The effective hole mass of Al2GaBN4 (Pmm2) depends on the pressure. Using optB88-vdW in SIESTA, we search for the setting that brings it to 1.380 mₑ, within 0.040 mₑ. The crystal structures had been relaxed with rev-vdW-DF2 before these calculations. Runs are available at 0, 2, 4 and 8 GPa and at no other settings.

The run at 4 GPa serves as a starting point and gives 1.275 mₑ. This is too low. Since a single run does not show in which direction to proceed, a second run is made at 8 GPa. It gives 1.095 mₑ. The last two runs suggest, by a linear estimate, a setting of about 1.7 GPa. The closest one available is 2 GPa, and it yields 1.496 mₑ. No available setting meets the tolerance. The target of 1.380 mₑ falls between the results for the neighbouring settings 2 GPa and 4 GPa, and the closest result is that of 4 GPa, namely 1.275 mₑ. Linear interpolation between the two places the target at about 3.0 GPa.